Calculations with LDA in ABINIT 10.8.3 are made, candidate by candidate, to find which of 10 crystals that contain zirconium reaches a minimum direct gap of 0.395 eV within 0.090 eV. The crystal structures had been relaxed beforehand with PBE+D3(BJ). Known values of mean atomic mass for all candidates are given in the following table.

\begin{tabular}{lr}
\hline
candidate & mean atomic mass (u) \\
\hline
ZrHfSe2S2 (Cm) & 82.0 \\
ZrPtS4 (P2/m) & 69.1 \\
ZrP2H2O6 (P-3m1) & 22.8 \\
ZrHfS4 (P2/m) & 66.3 \\
ZrSeS (P3m1) & 67.4 \\
ZrHf3S8 (C2/m) & 73.6 \\
Zr2Hf2SnS10 (P-3m1) & 65.2 \\
ZrHf2S6 (R-3) & 71.2 \\
ZrMoTeO8 (P3m1) & 40.3 \\
ZrS2 (CdI2 type) & 51.8 \\
\hline
\end{tabular}

The choice is guided by earlier results for crystals that contain zirconium, in which a higher mean atomic mass mostly came with a smaller minimum direct gap. The first candidate is Zr2Hf2SnS10, with a calculated minimum direct gap of 1.342 eV. A higher mean atomic mass is sought because the last value is too high. The candidate ZrHfSe2S2 (82.0 u) is taken and gives 0.345 eV. This result is close enough to 0.395 eV, and the crystal is taken as the one sought. In total, two runs were made.